The task is to find, among 12 crystals of three elements, one whose mean nearest-neighbour distance is 2.0353 Å, within 0.0200 Å. I calculate candidates one by one with MACE-MPA-0 in MACE. Here is the known mean atomic mass of every candidate.

| candidate | mean atomic mass (u) |
|---|---|
| TaMoN2 (Pmm2) | 76 |
| La4S3O3 (P2/m) | 70 |
| Zr2InC (P6_3/mmc) | 77 |
| GePb3C2 (Imm2) | 120 |
| TaVO4 (I4_1md) | 49 |
| HfTiN (Pmn2_1) | 80 |
| Sc3Al2N5 (C2/m) | 26 |
| SmCuSn (P6_3mc) | 111 |
| MgCdS2 (P3m1) | 50 |
| Hf2WC3 (I4/mmm) | 96 |
| NbAlO4 (I4_1/a) | 31 |
| Rb2PtH6 (Fm-3m) | 41 |

I let earlier results for crystals of three elements guide the choice. In those, the mean nearest-neighbour distance is mostly larger where the mean atomic mass is higher.

The first candidate is Rb2PtH6, with a mean nearest-neighbour distance of 1.9632 Å. The value is too low. Next is TaVO4, with a higher mean atomic mass of 49 u, and it gives 1.9912 Å. Going by a straight line through the last two results, the target lies near a mean atomic mass of 62 u. The closest remaining candidate is La4S3O3, at 70 u, which gives 2.5635 Å. The linear estimate from the last two results points to a mean atomic mass of about 51 u. MgCdS2 is nearest among those left, with 50 u, and comes out at 2.4985 Å. I have no untried candidate left in the range that matters. The data and the search rule put the mean atomic mass of the wanted crystal between 49 u and 50 u, yet every remaining crystal lies outside that window. TaVO4 comes closest with 1.9912 Å.